Task: find the share of C replaced by B at which the lattice parameter a of V3WC4 (Pm-3m) reached 4.2034 Å, within 0.0010 Å. Calculations were run with PBEsol in VASP 6.6.1. We could run the calculations at 0, 6.25, 12.5 and 25 %, and at no other settings.

A first calculation at 25 % gave 4.2135 Å. The first run had used a setting at one end of the range, and its result was too high. Only settings on one side were left, so 6.25 % came next. It gave 4.1973 Å. A straight line through the last two runs reached the target at about 13.3 %. The nearest available setting was 12.5 %, which gave 4.2041 Å. The search ended here, since the result was inside the tolerance. Total: three runs.

Runs, in the order made:

```
share replaced (%)   a (Å)
25                  4.2135
6.25                4.1973
12.5                4.2041
```